### AlGaBiAs (Pmm2): mean nearest-neighbour distance as a function of strain along [001] under uniaxial stress

Which strain along [001] under uniaxial stress gives AlGaBiAs (Pmm2) a mean nearest-neighbour distance of 2.5626 Å? The tolerance is 0.0004 Å. Runs with r2SCAN in GPAW settle this. Only the settings -1, 0, +1 and +2 % are available for runs.

The first run, at -1 %, gives 2.5567 Å.

It is known that stretching a crystal usually moves its atoms apart. The value reached so far is too low. The next run therefore uses +1 %. Its result is 2.5624 Å. This value counts as a match for the target of 2.5626 Å. The search ends here.